Which of the crystals that contain vanadium has the wanted bulk modulus

Here 14 crystals that contain vanadium are searched for a bulk modulus of 133.2 GPa, within 10.0 GPa. PET-OMat-S runs in UPET 0.3.1 take them one after another. Known from earlier calculations, the volume per atom values of the candidates are as follows.

| candidate | structure | volume per atom (Å³) |
|---|---|---|
| VInC2 | R3m | 14.113 |
| Li6VBr8 | Fm-3m | 22.287 |
| V2Se8I | I422 | 27.352 |
| TiNbVN3 | P3m1 | 9.864 |
| V3Ga2WC2 | P3m1 | 12.391 |
| VFeP | half-Heusler | 12.625 |
| ZrVWC2 | R3m | 12.291 |
| Sr2VMnO6 | P4/mmm | 12.030 |
| VW2MoSi8 | Cmmm | 13.480 |
| TiVO4 | Pmc2_1 | 16.797 |
| TiTa2VB4 | P2/m | 11.409 |
| V8N5 | Cmmm | 10.131 |
| VMnB4 | Pmmm | 7.723 |
| V2GaC | R3m | 12.004 |

Among crystals that contain vanadium, those with a larger volume per atom mostly have a lower bulk modulus, according to earlier results. The choice follows that.

Li6VBr8 comes first, with a bulk modulus of 22.7 GPa. Below target, so TiVO4 is chosen for its smaller volume per atom of 16.797 Å³. It yields 64.6 GPa. Joining the last two results by a straight line points to a volume per atom of roughly 7.809 Å³. VMnB4 lies nearest with 7.723 Å³ and yields 277.6 GPa. The last two points suggest, on a straight line, a volume per atom of about 13.875 Å³. With 14.113 Å³, VInC2 is the closest remaining choice, giving 132.9 GPa. With this result, the crystal sought is identified.